Among 13 crystals that contain gallium, we look for one whose density comes to 4.85 g/cm³, allowing 0.07 g/cm³ either way. We calculate the density with PBE+D3(BJ) in GPAW, one crystal at a time. The table below lists the mean atomic mass of each candidate, which is already known:

| candidate | structure | mean atomic mass (u) |
|---|---|---|
| AlGaTe2 | P3m1 | 87.98 |
| Ga2SeS | P3m1 | 62.62 |
| Ga3TeSe2 | Cm | 82.45 |
| AlGa2SbAs2 | P3m1 | 73.01 |
| Ga2In4Se5S | Cm | 85.47 |
| GaHgSeS | P3m1 | 95.34 |
| GaIn5Se5S | Cm | 89.23 |
| Ga2Hg2Se3S | P3m1 | 101.20 |
| AlGaCu2S4 | I-4 | 44.00 |
| Al2GaAs3 | I-4m2 | 58.08 |
| Ga8Te3Se3S2 | Cm | 77.60 |
| GaTe | R3m | 98.66 |
| Ga2AsP | R3m | 61.34 |

Among crystals that contain gallium, a higher mean atomic mass mostly goes together with a higher density, as earlier results show. This gives us a useful hint for choosing the next candidate.

First we take Ga2Hg2Se3S, for which the density is 6.90 g/cm³.

The result is above the target. Moving to a lower mean atomic mass leads to Al2GaAs3, whose mean atomic mass is 58.08 u. The calculation gives 4.20 g/cm³.

The last two results define a straight line, and that line meets the target at a mean atomic mass of about 68.46 u. Of the remaining candidates, AlGa2SbAs2, with 73.01 u, is the best match. It gives 4.88 g/cm³.

This matches the target of 4.85 g/cm³, so this crystal is the one we were looking for. The search took three runs.